The aim is to find the pressure that gives Si3GeO8 (C2/m) a mean nearest-neighbour distance of 1.8267 Å, to within 0.0007 Å. Runs with rigid-ion Morse in LAMMPS settle the question. Runs are available only at the following settings: 0, 2, 4 and 6 GPa.

A first run at 6 GPa yields 1.8138 Å. So far the result is too low. It is known that pressure usually brings the atoms closer together, which points the search toward 2 GPa. That run gives 1.8246 Å. Going the same way a bit further, the run at 0 GPa gives 1.8269 Å. This result is close enough to the target of 1.8267 Å, and the search stops after three runs.

Here is the full list of runs, kept in the order in which they were made.

```
pressure (GPa),mean nearest-neighbour distance (Å)
6,1.8138
2,1.8246
0,1.8269
```